Ge3N4 (P31c): steering its mean nearest-neighbour distance with the biaxial strain in the (0001) plane

We look for the biaxial strain in the (0001) plane that gives Ge3N4 (P31c) a mean nearest-neighbour distance of 1.8483 Å, within 0.0010 Å, using LDA calculations in GPAW 26.7.0. The available runs cover 0, +1.5, +3 and +4.5 % and nothing in between.

The first run, at +1.5 %, gives 1.8387 Å. So far the result is too low, and stretching a crystal usually moves its atoms apart. That points the search toward +3 %, where the value becomes 1.8485 Å. This lies close enough to the target to end the search. By interpolation between the runs, the setting for exactly 1.8483 Å is roughly +2.97 %.